The task is to pick, from 14 crystals of two elements, one with a minimum direct gap of 1.11 eV, allowing 0.20 eV either way. The minimum direct gap of each candidate is calculated with LDA (VWN) in FLEUR MaX-R8.1, one at a time. The structures themselves come from an earlier relaxation with PBEsol, not from the method used for the properties.

For each candidate we already know the mean atomic mass, as the following table shows.

<table>
<tr><th>candidate</th><th>structure</th><th>mean atomic mass (u)</th></tr>
<tr><td>SiGe</td><td>Pmma</td><td>50</td></tr>
<tr><td>KF</td><td>rock salt</td><td>29</td></tr>
<tr><td>CaS</td><td>rock salt</td><td>36</td></tr>
<tr><td>AlSb</td><td>zinc blende</td><td>74</td></tr>
<tr><td>MgS</td><td>rock salt</td><td>28</td></tr>
<tr><td>Al2O3</td><td>R3m</td><td>20</td></tr>
<tr><td>BaSe</td><td>rock salt</td><td>108</td></tr>
<tr><td>FeS2</td><td>Pnnm</td><td>40</td></tr>
<tr><td>Si5Ge3</td><td>P-43m</td><td>45</td></tr>
<tr><td>RuSi</td><td>P2_13</td><td>65</td></tr>
<tr><td>AlN</td><td>wurtzite</td><td>20</td></tr>
<tr><td>Li2Te</td><td>antifluorite</td><td>47</td></tr>
<tr><td>TiO2</td><td>P4_2/nmc</td><td>27</td></tr>
<tr><td>Cs3Bi</td><td>Fm-3m</td><td>152</td></tr>
</table>

Our choice was guided by earlier results for crystals of two elements, which show that those with a higher mean atomic mass mostly have a smaller minimum direct gap.

Our first choice is KF, with a calculated minimum direct gap of 5.90 eV. Since we are above the target, we look for a higher mean atomic mass. For Cs3Bi it is 152 u, and the result is 0.71 eV. The result is below the target. Following the rule of thumb, we turn to a lower mean atomic mass and try AlSb (74 u), which gives 1.30 eV. That matches the target of 1.11 eV, and so this crystal is the one sought. The search took three runs in total.